Among 15 crystals of space group Pm, we look for one with a mean nearest-neighbour distance of 2.54 Å within 0.03 Å. PBE calculations in VASP handle one candidate after the other.

Each candidate comes with a known mean atomic mass, listed below.

```
candidate     mean atomic mass (u)
HfTi2IrSi4                      72
Ba7SrZn4S12                     71
BiSb3Te4Se2                    124
Hg3PbTe2Se2                    153
YGa3N4                          44
Co3Ni5Si3Ge5                    57
Ni3RuSiGe3                      65
Ta3AgW4                        173
CoNi2RuB4                       40
Au2P3TeI2                      109
Ni2Pt6Si3Ge                    120
Ba5Sr3Zn4S12                    66
TaNbTe5                        130
Si2GeSn3N8                      43
MgCdSn2O4                       55
```

Among crystals of space group Pm, a higher mean atomic mass mostly goes with a larger mean nearest-neighbour distance, according to earlier results. The search uses this to pick candidates.

1. The first candidate is CoNi2RuB4, with a mean nearest-neighbour distance of 1.97 Å.
2. To raise the value, the next candidate is Au2P3TeI2, with a higher mean atomic mass of 109 u. It gives 2.56 Å.

The result falls within the tolerance of the target, so this crystal is the one sought, found after two runs.